## Looking through crystals that contain aluminium for the right Grüneisen parameter

We have 9 crystals that contain aluminium and want one whose Grüneisen parameter is 2.0, give or take 0.1. The Grüneisen parameter is calculated with PBEsol in VASP 6.6.1, one candidate at a time.

From previous calculations we know the bulk modulus for every candidate. Here they are:

| candidate | bulk modulus (GPa) |
|---|---|
| TiAlRu2 (P4/mmm) | 227.81 |
| InAlN2 (R-3m) | 214.66 |
| Al2Ir (P4/mmm) | 155.56 |
| Al4AsP3 (P3m1) | 82.96 |
| Al2CoCu (Heusler) | 160.77 |
| Al2GaSb2As (I-4m2) | 58.44 |
| AlIn3As4 (I-42m) | 59.71 |
| ScAlIn2N4 (Cmmm) | 202.81 |
| AlCuSe2 (I-42d) | 73.35 |

Earlier results for crystals that contain aluminium show that those with a higher bulk modulus mostly have a larger Grüneisen parameter. We use this to guide the choice.

Our first calculation, for ScAlIn2N4, gives 2.6. The result is above the target, so the next pick has a lower bulk modulus. That is Al2CoCu, with 160.77 GPa, and it gives 2.0. With that, we have found the crystal we wanted, and no further candidates need checking.